Here we search 9 crystals that contain gold for one with a longitudinal speed of sound of 3.45 km/s, accepting a deviation of 0.04 km/s. The calculations, made one candidate at a time, use PBE in VASP. We already know the mean atomic mass of all candidates. It is listed below.

```
candidate           mean atomic mass (u)
CuAu (P4/mmm)                        130
InAuP2 (P-4m2)                        93
RbKAu2 (Heusler)                     130
ScGaAu2O4 (P-3m1)                     72
Fe2CoAu (Pmmm)                        92
MgAu (CsCl type)                     111
Ti6AgAu (Fm-3m)                       74
AuPt (R-3m)                          196
AlAuSe2 (P6_3/mmc)                    95
```

Among crystals that contain gold, a higher mean atomic mass has mostly gone together with a lower longitudinal speed of sound in earlier results. This helps us decide which candidate to try next.

1. To begin with, we calculate RbKAu2 and find a longitudinal speed of sound of 1.92 km/s.
2. The result lies below the target. We therefore turn to ScGaAu2O4, which has a lower mean atomic mass of 72 u, and obtain 4.77 km/s.
3. The last two results define a straight line, which reaches the target at a mean atomic mass of approximately 99 u. The remaining candidate nearest to this is AlAuSe2, with 95 u, and it gives 3.67 km/s.
4. We are above the target, so we look for a higher mean atomic mass. The choice falls on MgAu, with 111 u, which gives 3.46 km/s.

Since the value lies within the tolerance, this is the crystal we set out to find. In total the search required four runs.